# Finding a crystal of the right minimum direct gap among crystals of space group P3m1

Using PBE0@PBE in GPAW, we calculate the minimum direct gap of 12 crystals of space group P3m1 one at a time until one reaches 4.0 eV, within 0.2 eV. The crystal structures had been relaxed beforehand with a different method, r2SCAN. What we know beforehand is the mean atomic mass of every candidate, listed here:

| candidate | mean atomic mass (u) |
|---|---|
| InAlSb2 | 96 |
| Al5BN6 | 19 |
| Al3SbAsP | 51 |
| SnC | 65 |
| ZnTe | 96 |
| HfSi3O8 | 33 |
| ZnS | 49 |
| MgCdHgSe3 | 96 |
| MgPbTeSe | 110 |
| Zn3Cd3Te5Se | 104 |
| MgBeSe2 | 48 |
| SiC7 | 14 |

To decide which candidate to try, we rely on earlier results for crystals of space group P3m1, in which those with a higher mean atomic mass mostly have a smaller minimum direct gap.

MgBeSe2 is calculated first, and its minimum direct gap is 4.4 eV.

The result is too high, so we pick ZnS, which has a higher mean atomic mass of 49 u. Its calculation gives 4.1 eV.

The search is thus finished after two runs, since this crystal is the one we set out to find.